Finding the pressure that sets the density of NbAl2 (I4/mmm)

At what pressure does the density of NbAl2 (I4/mmm) reach 5.25 g/cm³, to within 0.02 g/cm³? We answer this with calculations using PET-OMAD-S in UPET. The settings at which a run can be made are 0, 3, 6 and 9 GPa, and none besides.

The opening run is made at 0 GPa, and it returns 5.03 g/cm³.

As the current value is too low and pressure raises the density, the search moves to 3 GPa. This gives 5.14 g/cm³.

Drawing a straight line through the two most recent results, we expect the target near 6.0 GPa. We therefore run at 6 GPa, the closest setting to hand, and obtain 5.25 g/cm³.

We are within the tolerance, so the search is complete.